The question is at which pressure the product of resistivity and mean free path of WSi2 (I4/mmm) reaches 45.4 ×10⁻¹⁶ Ω m², within 0.1 ×10⁻¹⁶ Ω m². I answered it with PBEsol calculations in Quantum ESPRESSO 7.5. The settings available are 0, 2, 4 and 6 GPa. No other values can be run.

The run at 4 GPa is the starting point, and it yields 46.0 ×10⁻¹⁶ Ω m². Too high, but a single run doesn't show the trend. A second run at 2 GPa gives 46.6 ×10⁻¹⁶ Ω m².

From the last two results, a straight line hits the target at roughly 6.0 GPa. The nearest setting, 6 GPa, gives 45.4 ×10⁻¹⁶ Ω m². The result is within the tolerance around the target, which ends the search after three runs.